At what biaxial strain in the (100) plane does W3MoSe4S4 (Cm) have a strain normal to the plane of 0.6 %, to within 0.1 %? I find out with calculations in VASP, using PBE+D3(BJ). I can only run calculations at the following settings: -1.6, -0.8, +0.8 and +1.6 %.

A first calculation at -0.8 % yields 0.3 %.

So far the result is too low. It is known that a crystal that is stretched in a plane usually gets thinner across it. This points me to -1.6 %, and that run gives 0.6 %.

With this value inside the tolerance, the search is complete after two runs.